## Identifying a crystal with a given ionisation energy among films that contain sodium

Among 8 films that contain sodium, the crystal with an ionisation energy of 4.620 eV, within 0.060 eV, was searched for by calculating candidates individually with PBEsol in Quantum ESPRESSO.

Prior calculations have established the band gap of all the candidates, and we summarise them as follows.

```
candidate	crystal structure	film	band gap (eV)
NaBiS2(11-20)	R-3m	6.0 Å	0.51
NaLaS2(110)	I4_1/amd	6.1 Å	1.92
Na3AlGeSe(010)	Ima2	6.9 Å	0.58
NaAgO(110)	I4/mmm	19.9 Å	1.39
NaI(001)	rock salt	12.8 Å	3.72
NaGeNO(100)	Pca2_1	11.2 Å	2.31
Na2Se3(110)	Cmc2_1	5.8 Å	1.35
NaAlO2(11-20)	R-3m	8.6 Å	3.08
```

Earlier data for films that contain sodium suggest that the band gap and the ionisation energy vary together: where the band gap is larger, the ionisation energy is mostly higher as well. The choice of candidates followed this pattern. NaBiS2(11-20) was calculated first, with an ionisation energy of 4.527 eV. To raise the value, a candidate with a larger band gap was selected. Na2Se3(110), with 1.35 eV, gave 4.601 eV. This crystal thus satisfies the target of 4.620 eV and concludes the search.